To find at which thickness of a film with (100) faces the minimum direct gap of Cs2PdI6 (I4/mmm) comes to 0.721 eV, within 0.020 eV, we ran calculations with r2SCAN in GPAW 26.7.0. The available settings are limited to 4.4, 8.9, 13.3 and 17.7 Å, and no runs are possible between or beyond them.

Starting at 17.7 Å, the calculation gives 0.666 eV. The starting setting sat at the edge of what is available, and the value it produced is too low. That leaves only settings on one side. Running 13.3 Å next gives 0.711 eV. The value falls within the tolerance of the target, which completes the search in two runs.